## Finding the biaxial strain in the (001) plane that gives Ag (fcc) a set density

For Ag (fcc), we search for the biaxial strain in the (001) plane that brings the density to 10.393 g/cm³. A result within 0.009 g/cm³ counts as a match. The method is EAM, and the program is LAMMPS. The runs are limited to -1.5, -0.75, 0, +0.75 and +1.5 %.

We begin with a run at 0 %. It gives 10.472 g/cm³. The result was too high, so the setting had to change. From physics, stretching a crystal usually lowers its density. This points to +1.5 %, which gave 10.389 g/cm³. So the target of 10.393 g/cm³ is met within the tolerance. It took two runs.